Using PBE in VASP, we calculated the minimum direct gap of one candidate at a time, looking among 16 crystals of three elements for a value of 6.10 eV within 0.20 eV. We took the crystal structures as previously relaxed with PBEsol. The mean atomic mass of each candidate was already known and was listed in the table below.

| candidate | mean atomic mass (u) |
|---|---|
| LiMgN (Pnma) | 15.1 |
| Pb2SeS (R-3m) | 131.4 |
| YScO3 (R32) | 36.4 |
| Mg2SnO4 (Imma) | 33.0 |
| ZrHfSe4 (P2_1/m) | 97.6 |
| Al3InN4 (P3m1) | 31.5 |
| VInC2 (R3m) | 47.4 |
| LaYO3 (R3c) | 55.2 |
| Y3InN4 (C2/m) | 54.7 |
| Mg2HgS3 (P3m1) | 57.6 |
| ZrPtGe (half-Heusler) | 119.6 |
| KLiGe2 (Imm2) | 47.8 |
| KAgTe (P4/nmm) | 91.5 |
| AlInO3 (C2/m) | 38.0 |
| AlHO2 (Pnma) | 15.0 |
| Na2TiO3 (C2/c) | 23.6 |

For crystals of three elements, earlier results indicated that a higher mean atomic mass mostly went with a smaller minimum direct gap. We used this to choose among the candidates.

Starting with LaYO3, we found a minimum direct gap of 4.54 eV. The last value fell short of the target, so LiMgN, with its lower mean atomic mass of 15.1 u, was calculated next, giving 2.37 eV. Against expectation, LiMgN took the result further from the target. This showed that more than mean atomic mass was involved, and the search continued. Since the value was below the target, the search moved to a lower mean atomic mass with AlHO2, at 15.0 u, which gave 6.06 eV. This crystal fell within the tolerance, so the search was complete after three runs.